A search among crystals of space group R-3 for a wanted shear modulus

The task is to find, among 10 crystals of space group R-3, one whose shear modulus equals 98.97 GPa within 3.00 GPa. Calculations with PBE in VASP are done one candidate at a time.

The table below gives the formation energy of each candidate, taken from earlier calculations.

```
candidate  formation energy (eV/atom)
Sc2SnPbO6                       -2.37
ZnPbCl6                         -0.75
KSbO3                           -1.64
MgHfO3                          -3.20
Li2TaNbO6                       -2.65
ZnSiCl6                         -0.91
ZnSnO3                          -1.51
TaAg2SbO6                       -1.46
ZnGeCl6                         -0.77
ZnSnCl6                         -0.91
```

For crystals of space group R-3, earlier results indicate that the formation energy and the shear modulus tend to move in opposite directions. This informs which candidate to try. The first candidate is TaAg2SbO6. Its shear modulus comes out as 80.59 GPa. Too low. We move to a lower formation energy and select KSbO3, with -1.64 eV/atom. There the value is 31.90 GPa. Contrary to the guide, KSbO3 took us further from the target. Evidently the formation energy does not decide everything. We go on. Since the value falls short of the target, the next candidate should have a lower formation energy. This is Li2TaNbO6, at -2.65 eV/atom, which yields 98.51 GPa. With this result the target is met. The search ends here.